Which of 9 crystals of the CdI2 type has a shear modulus of 19.6 GPa, within a tolerance of 0.5 GPa? To answer this, the shear modulus is computed for each candidate in turn with PET-MAD-S 1.6+D3(BJ) in UPET.

Earlier calculations provide the mean nearest-neighbour distance of each candidate, as listed in the following table.

| candidate | mean nearest-neighbour distance (Å) |
|---|---|
| SiSe2 | 2.459 |
| HfSe2 | 2.663 |
| HfS2 | 2.541 |
| MgCl2 | 2.497 |
| CaCl2 | 2.740 |
| SnSe2 | 2.712 |
| SnS2 | 2.570 |
| PdO2 | 2.012 |
| ZrSe2 | 2.689 |

For crystals of the CdI2 type, the shear modulus has been found in most cases to decrease as the mean nearest-neighbour distance increases, which informs the selection of the next candidate.

The initial candidate, ZrSe2, gives a value of 23.2 GPa.

As the result is too high, CaCl2 is chosen next, its mean nearest-neighbour distance of 2.740 Å being larger. It produces 10.0 GPa.

A linear estimate based on the last two calculations gives a mean nearest-neighbour distance of approximately 2.703 Å. The search continues with SnSe2, whose mean nearest-neighbour distance of 2.712 Å is the nearest available, and obtains 19.3 GPa.

The value lies within the tolerance of the target, and the crystal sought has been identified after three runs.